Finding the biaxial strain in the (0001) plane at which Mg2ZnO3 (P3m1) reaches a given volume per atom

Using LDA in VASP, we search for the biaxial strain in the (0001) plane at which the volume per atom of Mg2ZnO3 (P3m1) lies within 0.01 Å³ of 11.32 Å³. Only the settings -1.6, -0.8, 0, +0.8 and +1.6 % are open to calculation, so the search proceeds over this list alone.

At −0.8 %, the starting point, the result is 11.41 Å³. So far the value is too high. Since stretching a crystal usually gives it more volume, the next setting should lie on the side that corrects this, and we therefore try −1.6 %, which gives 11.32 Å³. This is within the tolerance of the target, so the search ends here.